The volume per atom of MgSe (wurtzite) and the pressure needed to hit the target

I wanted to find the pressure at which MgSe (wurtzite) has a volume per atom of 22.94 Å³ (tolerance 0.10 Å³), so I ran Quantum ESPRESSO with LDA at several settings. I can't choose the setting freely. The runs can be done at 0, 1.5, 3, 4.5 and 6 GPa and at no other values.

My first run, at 0 GPa, gave 25.32 Å³. The value so far was too high. Since pressure lowers the volume per atom, I knew which side to go to, and the next run at 3 GPa gave 24.02 Å³. From a linear estimate based on the last two results, the target should lie near 5.5 GPa. I ran the closest available setting, 6 GPa, and got 22.99 Å³. That falls within the tolerance, so I did not need further runs. It took three runs in all.